# Search over biaxial strain in the (110) plane for a set density of VMoC2 (P4/mmm)

The task is to find the biaxial strain in the (110) plane for which the density of VMoC2 (P4/mmm) equals 7.286 g/cm³, allowing 0.010 g/cm³. Runs are done with PET-OMAD-S in UPET 0.3.1. Calculations are limited to the settings 0, +0.75, +1.5 and +2.25 %.

Starting at 0 % gives 7.449 g/cm³. +1.5 % next, because the value is too high and stretching a crystal usually lowers its density. Result: 7.288 g/cm³. That meets the target of 7.286 g/cm³ within tolerance. No further runs needed.